Search over the pressure for a desired lattice parameter c of ScAlO3 (R3c)

This search looks for the pressure that brings the lattice parameter c of ScAlO3 (R3c) to 12.99 Å, with a tolerance of 0.01 Å, using PBEsol calculations run in VASP. The available settings for this search are 0, 2, 4 and 6 GPa, so the answer has to be taken from these alone.

The initial setting is 0 GPa, and it gives 13.14 Å.

Because pressure usually shortens the lattice parameters, a result that is too high tells us which side of the range to try next. We therefore choose 4 GPa and obtain 12.99 Å.

The search is therefore complete after two runs.